The question is which biaxial strain in the (001) plane gives ZrN (rock salt) a density of 7.519 g/cm³, with a tolerance of 0.020 g/cm³. PBEsol calculations in SIESTA settle it. The available settings are -1.2, 0, +1.2 and +2.4 %. No other setting can be run.

Starting at +1.2 %, the result is 7.219 g/cm³. It is known that stretching a crystal usually lowers its density. Because the current value is too low, the next run used -1.2 % and obtained 7.507 g/cm³. That result is within the tolerance, and the search stops after two runs.